Picking a crystal from crystals of space group R3m that contain selenium by its band gap

In this example we had 8 crystals of space group R3m that contain selenium and wanted to find one with a band gap of 0.30 eV, within 0.02 eV. We calculated the band gap with LDA in Quantum ESPRESSO 7.5, one candidate at a time. As a first step, done beforehand, the crystal structures had been relaxed with rVV10.

For every candidate, the mean atomic mass was known in advance. It is given in the table below.

```
candidate    mean atomic mass (u)
GeSe                        75.80
CdPbTeSe                   131.55
GeSb2Te2Se2                104.18
Ge4Se3S                     69.94
ZnPbTeSe                   119.79
Ge4SeS3                     58.21
WSe2                       113.93
MgPbTeSe                   109.52
```

Among crystals of space group R3m that contain selenium, a higher mean atomic mass had mostly gone together with a larger band gap in earlier results. This pattern helped us decide which candidate to try.

Our first calculation was for CdPbTeSe, which gave 0.75 eV.

Since the value was too high, the next candidate needed a lower mean atomic mass. We took GeSb2Te2Se2 (104.18 u), which gave 0.30 eV.

Its result fell within the tolerance of the target, and we ended the search after two runs.